### Finding the pressure that gives InTe (rock salt) the wanted mean nearest-neighbour distance

Task: find the pressure at which the mean nearest-neighbour distance of InTe (rock salt) reaches 3.1243 Å, within 0.0090 Å. We answer this with PBE calculations in VASP. Only the settings 0, 2, 4, 6 and 8 GPa can be used for the runs.

The first run is at 0 GPa. It gives 3.1435 Å. So far the result is too high. We use a known fact here: pressure usually brings the atoms closer together. This points to 2 GPa, which gives 3.0965 Å. Settings 0 GPa and 2 GPa sit next to each other. The target 3.1243 Å falls between their results. Neither is close enough. The nearer one is 0 GPa, with 3.1435 Å. Drawing a line between them, we reach the target at about 0.8 GPa.